For ZnSO4 (F-43m), the pressure is varied until the mean nearest-neighbour distance reaches 1.5404 Å within 0.0010 Å, with each run calculated by SevenNet-l3i5 in SevenNet. At settings other than 0, 1.5, 3, 4.5 and 6 GPa, no runs could be done.

The first run, at 0 GPa, gives 1.5474 Å.

Up to this point the value was too high. It is known that pressure usually brings the atoms closer together, so the search moved to 1.5 GPa and obtained 1.5411 Å. The difference from the target is within the tolerance, and the search was complete after two runs.